We seek the share of Ge replaced by Si at which PdPtGe2 (Pmc2_1) has a formation energy of -0.590 eV/atom. A deviation of 0.007 eV/atom is accepted. The formation energy is calculated with PBEsol, using GPAW. Calculations are available only at the following settings: 0, 25, 50, 75 and 100 %.

The search starts at 100 %, which gives -0.664 eV/atom. The value from the first run is too low. That run used the outermost setting, so nothing lies further in that direction. We therefore turn to 75 %, and obtain -0.627 eV/atom.

A straight line through the last two runs reaches the target at about 50 %. The nearest available setting is 50 %. It gives -0.586 eV/atom. This lies within the tolerance of the target, so the search ends.

For reference, the runs are listed below in the order in which they were made.

```
share replaced (%)	formation energy (eV/atom)
100	-0.664
75	-0.627
50	-0.586
```